Finding the shear strain between [100] and [010] that sets the minimum direct gap of AlGa4In3P8 (Pm)

We seek the shear strain between [100] and [010] that brings the minimum direct gap of AlGa4In3P8 (Pm) to 0.86 eV. The tolerance is 0.01 eV. Calculations use PBEsol in VASP. Calculations are available only at 0, +2.25, +4.5 and +6.75 %.

We start at 0 %. This gives 0.99 eV.
The search began at an end of the available settings. That result exceeds the target. The next candidate is +4.5 %, on the only side left. It yields 0.91 eV.
The last two runs suggest, by a straight line, about +7.3 %. The closest setting we can use is +6.75 %. It yields 0.85 eV.
The target is reached within the tolerance. In total, three runs were made.

The runs are summarized below in the order performed.

```
strain (%),minimum direct gap (eV)
0,0.99
4.5,0.91
6.75,0.85
```